Among 13 crystals that contain tellurium, we searched for one with a band gap of 1.040 eV to within 0.050 eV. Each candidate was calculated in turn with LDA as implemented in FLEUR. All structures were first relaxed with PBEsol, a method other than the one used here. The mean atomic mass of each candidate is already known and is listed below.

```
candidate	structure	mean atomic mass (u)
GeSnTe2	Cm	112
Mg2HgTe2Se	P3m1	97
Tl2Te5	I4/m	150
Y2TeO2	I4/mmm	67
Be2TeS	P-4m2	44
Zn3Te2Se	I-4m2	88
Gd2TeO2	I4/mmm	95
Zn2HgTeS2	P3m1	87
ZnCdTe2	P4/mmm	108
CdCoTe2	R3m	107
K4SnTe4	P-43m	87
MgZn3Te4	P-43m	91
HgTe	zinc blende	164
```

Earlier results for crystals that contain tellurium show that those with a higher mean atomic mass mostly have a smaller band gap. This trend guides the choice of candidates.

The first calculation, for HgTe, gave 0.000 eV. The last result fell short of the target. We therefore moved to a lower mean atomic mass and calculated CdCoTe2 (107 u), obtaining 0.000 eV. Since the value was below the target, we chose a crystal with a lower mean atomic mass. The choice was Be2TeS, at 44 u, which gave 1.478 eV. A linear estimate based on the last two results points to a mean atomic mass of about 63 u. The next candidate was therefore Y2TeO2, at 67 u, which gave 1.022 eV. It is therefore the crystal that was looked for. The search required four runs.